Determination of the pressure that yields a prescribed band gap in MnZn3Te3Se (Amm2)

Calculations with BLYP in VASP 6.6.1 are used to find the pressure for which MnZn3Te3Se (Amm2) attains a band gap of 0.190 eV, to within 0.010 eV. The calculations were carried out on structures that had already been relaxed with PBEsol. The settings considered here are restricted to 0, 1, 2 and 4 GPa.

The search is begun at 0 GPa, where 0.427 eV is found. The first calculation used the setting at one end of the range and gave a value above the target. The search was accordingly restricted to the remaining side, where 1 GPa yielded 0.367 eV. A linear estimate from the last two runs places the target near 3.9 GPa. The closest setting available is 4 GPa, and it yields 0.195 eV. The result is therefore sufficiently close to the target of 0.190 eV, and no further runs were needed.

All runs described above are listed in the table below in the order in which they were performed.

\begin{tabular}{lr}
\hline
pressure (GPa) & band gap (eV) \\
\hline
0 & 0.427 \\
1 & 0.367 \\
4 & 0.195 \\
\hline
\end{tabular}